### Finding a crystal with a given minimum direct gap among crystals of space group P-6m2

A crystal with a minimum direct gap of 3.4 eV, within 0.2 eV, was sought among 10 crystals of space group P-6m2. The minimum direct gap was calculated for one candidate after another with HSE06 in VASP 6.6.1. The calculations were done on structures that had previously been relaxed with PBE. The candidates are listed below together with their mean atomic mass, known from before.

```
candidate  mean atomic mass (u)
Sc2ZrS2N2                    39
SnSiO4                       35
ZrSiO4                       31
Na6BiAs                      53
YBe2N2Cl                     28
Mn2BiCl                      89
GaInBi2O6                    70
Na6BiP                       47
Na6BiSb                      59
Be2AlN2Cl                    18
```

Among crystals of space group P-6m2, earlier results indicate that the minimum direct gap is mostly smaller where the mean atomic mass is higher. This served as a guide in the search. A value of 1.9 eV was obtained for Sc2ZrS2N2, the first candidate. Too low, so the search moved to a lower mean atomic mass, choosing YBe2N2Cl at 28 u. It gave 2.7 eV. A straight line through the last two results puts the target at a mean atomic mass of about 18 u. Of the candidates left, Be2AlN2Cl comes nearest (18 u), and it gave 3.4 eV. The target of 3.4 eV is met within the tolerance, so this crystal is the one that was sought.